At what biaxial strain in the (0001) plane does the density of AlGaIn2O6 (P-6m2) reach 6.06 g/cm³ within 0.01 g/cm³? Runs with PBE in VASP settle this. Calculations are available only at -0.5, 0, +0.5 and +1 %, so the answer must be chosen from these settings.

The first run, at 0 %, gives 6.03 g/cm³.

It is known that stretching a crystal usually lowers its density. The present value is too low, so the search moves to -0.5 % and obtains 6.06 g/cm³. The result is within the tolerance, which ends the search after two runs.